Which of the crystals that contain cobalt has the density we need

Out of 12 crystals that contain cobalt, we want the one with a density of 9.56 g/cm³ within 0.20 g/cm³. The density comes from PBE calculations in VASP 6.6.1, done candidate by candidate. For every candidate we already know the mean atomic mass. It is listed below.

```
candidate   structure  mean atomic mass (u)
Al2CoPt        P4/mmm                  77.0
Fe3CoNi2         C2/m                  57.3
CoPt3Si3Ge         Pm                 100.1
TlCo3N          Pm-3m                  79.0
MgCoO2           Pmmm                  28.8
CoAgP4         P2_1/c                  48.4
FeCoNi2         F-43m                  58.0
MnCo2Ge       Heusler                  61.4
Mg3ZnCoO5        Imm2                  27.7
ZrCo2SnH6        Amm2                  33.4
Co3Ag          I4/mmm                  71.2
GaCo2As          P2_1                  65.6
```

Earlier results for crystals that contain cobalt show that those with a higher mean atomic mass mostly have a higher density. We use this to guide the choice among the candidates. For GaCo2As, the first candidate, the density is 8.64 g/cm³. To bring the value up we choose a higher mean atomic mass: Co3Ag has 71.2 u and gives 9.38 g/cm³. This is within the tolerance, so the search ends with this crystal after two runs.